## Tuning the minimum optical phonon frequency of PbCl2 (single layer) through the biaxial strain in its plane

Calculations with PBEsol in GPAW 26.7.0 are used to find the biaxial strain in its plane at which the minimum optical phonon frequency of PbCl2 (single layer) comes to 83.2 cm⁻¹, within 1.0 cm⁻¹. The available runs cover 0, +1.5, +3 and +4.5 % and nothing in between.

At +3 %, the first calculation yields 72.1 cm⁻¹. That is too low, and a single run does not show which way to go, so a second run follows at +1.5 %. It gives 78.4 cm⁻¹. Drawing a straight line through the last two points puts the target near +0.4 %. The closest setting we can use is 0 %, and it yields 83.9 cm⁻¹. The value meets the target of 83.2 cm⁻¹ within the tolerance. The search is complete after three runs.